Which of 8 crystals of 5 elements has a shear modulus of 12 GPa, within 2 GPa? The search answers this by calculating one candidate at a time with SevenNet-l3i5+D3(BJ) in SevenNet.

The table shows the formation energy for each candidate. These values were obtained in earlier calculations.

| candidate | formation energy (eV/atom) |
|---|---|
| Al5Ga2InSb4As4 (P1) | -0.044 |
| Mg3ZnSi2Sn2O12 (P1) | -2.287 |
| CsRbNaScF6 (F-43m) | -3.428 |
| Hg3BiSbS2Cl8 (Cm) | -0.806 |
| KPTeH2O3 (Cm) | -1.389 |
| Mg4Ti2SiGeO12 (R3) | -2.739 |
| La4Lu2ScAlO12 (Cm) | -3.472 |
| BaGaBCl2O3 (P6_3/m) | -2.258 |

The choice of candidates is guided by earlier results. For crystals of 5 elements, those with a higher formation energy mostly have a lower shear modulus.

The first run is for Mg3ZnSi2Sn2O12. It gives 46 GPa. This is above the target. The next crystal is Hg3BiSbS2Cl8, whose formation energy of -0.806 eV/atom is higher. It gives 9 GPa. The target is higher than this. A lower formation energy is needed. KPTeH2O3, with -1.389 eV/atom, yields 12 GPa. The result matches the target of 12 GPa within the tolerance. The search ends with this crystal.